## Films that contain sulfur screened for a target electron affinity

This entry records the search for a crystal, among 10 films that contain sulfur, with an electron affinity of 4.173 eV, within 0.090 eV. The electron affinity is calculated with PBEsol in SIESTA 5.4.2, one candidate at a time. Relaxation of the crystal structures had been carried out beforehand with r2SCAN. For each candidate, the band gap is available from earlier work and appears in the table below.

\begin{tabular}{lrrr}
\hline
candidate & crystal structure & film & band gap (eV) \\
\hline
NaS(11-20) & P6\_3/mmc & 4.5 Å & 1.8 \\
CdHgTeS(11-20) & R3m & 6.7 Å & 1.4 \\
Cd4Te2SeS(11-20) & R3m & 11.0 Å & 1.3 \\
Cd5SeS4(11-20) & R3m & 4.2 Å & 2.3 \\
CsLuS2(11-20) & R-3m & 5.9 Å & 1.7 \\
Cu2GeS3(100) & Imm2 & 9.4 Å & 0.4 \\
Pb2SeS(100) & P4/nmm & 6.4 Å & 0.7 \\
Sn3TeSeS(11-20) & P3m1 & 6.4 Å & 0.6 \\
Zn5TeSeS3(010) & Imm2 & 7.9 Å & 1.8 \\
Li2GePbS4(100) & I-42m & 13.0 Å & 1.9 \\
\hline
\end{tabular}

In earlier results for films that contain sulfur, those with a larger band gap have, for the most part, a smaller electron affinity. The selection of candidates takes this into account.

The first candidate is Zn5TeSeS3(010), whose electron affinity comes out as 3.489 eV. With the value too low, CdHgTeS(11-20) is chosen next for its smaller band gap of 1.4 eV. The calculation returns 3.939 eV. Linear estimation from the two latest results points to a band gap near 1.2 eV. The remaining candidate closest to this is Cd4Te2SeS(11-20) (1.3 eV), for which the result is 4.159 eV. This crystal therefore meets the target of 4.173 eV within the tolerance and is the one sought.